The thickness of a film with (001) faces at which the mean nearest-neighbour distance of ZrPtSi (Pnma) reaches 2.550 Å, within 0.002 Å, is sought by calculations with PET-OMAD-S in UPET. Calculations can be carried out at 3.8, 7.6, 11.4 and 15.2 Å and at no other settings.

The initial calculation is performed at 7.6 Å and yields 2.539 Å. This is too low, and one run does not show which way to go, so a second run is made at 11.4 Å. It gives 2.546 Å. Since the target was approached but not reached, the next run is made further on, at 15.2 Å, giving 2.550 Å. This lies within the tolerance of the target, and the search is stopped here.

All runs are reported below in the sequence in which they were performed.

```
thickness (Å)  mean nearest-neighbour distance (Å)
7.6                                          2.539
11.4                                         2.546
15.2                                         2.550
```